### Selecting among crystals that contain cobalt by Debye temperature

Goal: a Debye temperature of 342.1 K, within 7.0 K, among 13 crystals that contain cobalt. Candidates are run singly with PET-OMat-S in UPET 0.3.1.

Earlier calculations give the mean nearest-neighbour distance for each candidate:

```
candidate       structure  mean nearest-neighbour distance (Å)
Co4B3                C2/c                                 1.96
Co3SiGe              Cmcm                                 2.32
Al2CoNiO6              R3                                 1.89
MnCo2NiB2              Cm                                 2.12
Mn2Fe2Co10NiPd     I4/mmm                                 2.49
Co10NiAg             P3m1                                 2.46
Fe5Co3Ni2          P4/mmm                                 2.46
Al5CoRh4             P4/m                                 2.55
Al3Co2              P-3m1                                 2.43
TiTaCo2            P4/mmm                                 2.56
Co2Ni3PdRu2          Pmm2                                 2.55
Co3RhRu                Cm                                 2.51
CoNiCu               I4mm                                 2.46
```

Among crystals that contain cobalt, a larger mean nearest-neighbour distance has mostly gone with a lower Debye temperature in earlier results. The search uses this to choose candidates.

Candidate one, Co3SiGe, yields 456.1 K. The result is above target. Next is Al5CoRh4, with a larger mean nearest-neighbour distance of 2.55 Å, giving 490.8 K. Al5CoRh4 does not follow the rule of thumb. Its result moved away from the target, so mean nearest-neighbour distance alone does not decide. To bring the value down, TiTaCo2 (mean nearest-neighbour distance 2.56 Å, so larger) is tried: 337.4 K. This is close enough to 342.1 K. The crystal sought has been found after three runs.